The aim is to identify the biaxial strain in the (100) plane for which Cu2HgGeS4 (I-42m) exhibits a mean nearest-neighbour distance of 2.3111 Å within 0.0010 Å. The calculations employ PBEsol as implemented in the unnamed code. Calculations could be carried out only at -2, -1, 0, +1 and +2 %.

A first calculation is made at 0 %, giving 2.3009 Å.

The value obtained so far is too low. Since stretching a crystal usually moves its atoms apart, the next run used +1 %, which gave 2.3059 Å.

The straight line through the preceding two runs meets the target at roughly +2.0 %. At the nearest available setting, +2 %, the result is 2.3112 Å.

This falls within the tolerance, and the search is accordingly concluded.

All runs described above are collected in the table below, in chronological order.

```
strain (%)  mean nearest-neighbour distance (Å)
0                                        2.3009
1                                        2.3059
2                                        2.3112
```